We search 10 films with (110) faces that contain sulfur for an ionisation energy of 5.4 eV, within 0.1 eV, calculating one candidate after another with PBE as implemented in VASP 6.6.1.

Each candidate's mean nearest-neighbour distance has been calculated before, and the values are gathered here.

```
candidate       crystal structure                    film  mean nearest-neighbour distance (Å)
SrS(110)                rock salt                  12.8 Å                                2.935
HfReTe2S2(110)               Imm2                   5.3 Å                                2.500
ReMoTe2S2(110)               Imm2                  10.2 Å                                2.475
CuInS2(110)                 I-42d                   7.9 Å                                2.317
SnS(110)                     Pnma                   5.7 Å                                2.517
TiSnS4(110)                  Imma                   7.6 Å                                2.401
PbS(110)                rock salt                  12.7 Å                                2.778
SiS2(110)                       –  14 Å, S at the surface                                2.110
NiPt3S4(110)                 Pmmm                  12.0 Å                                2.247
Zn3SO2(110)                Cmc2_1                  15.5 Å                                2.043
```

Earlier work on films with (110) faces that contain sulfur suggests a helpful rule for them: where the mean nearest-neighbour distance is larger, the ionisation energy is mostly lower. This guides the choice.

1. Starting with ReMoTe2S2(110), the calculation gives 4.6 eV.
2. That is too low, so we turn to a crystal with a smaller mean nearest-neighbour distance: NiPt3S4(110), whose mean nearest-neighbour distance is 2.247 Å. It gives 5.4 eV.

It therefore matches the target of 5.4 eV, and the search is complete.